Using GPAW and PBEsol, the band gap of 11 crystals of space group Pm that contain tellurium is calculated one candidate at a time until a value of 1.11 eV within 0.04 eV is found. The table below lists the known mean atomic mass of each candidate.

```
candidate      mean atomic mass (u)
Mg2ZnHgTe3Se                  97.04
MgGeTe3                       95.95
TaWTe3Se                     137.76
ZnHg3TeSe2S                  123.09
Mg3Zn5Cd2Te10                 95.03
Pb8Te3SeS4                   140.48
Pt2Te3Se                     141.99
Cd2Hg2Te3Se                  135.97
La8Te3Se3N4                   99.28
Mg2Zn2Te3Se                   80.14
Zn3CdTe4                     102.37
```

Among crystals of space group Pm that contain tellurium, a higher mean atomic mass has mostly gone with a smaller band gap in earlier results. The choice of candidate is guided by this.

The search starts with Pb8Te3SeS4, which gives 0.20 eV. A lower mean atomic mass is sought because the last value is too low. The candidate Mg3Zn5Cd2Te10 (95.03 u) is taken and gives 1.12 eV. The crystal sought is thereby found, and no further candidates are examined.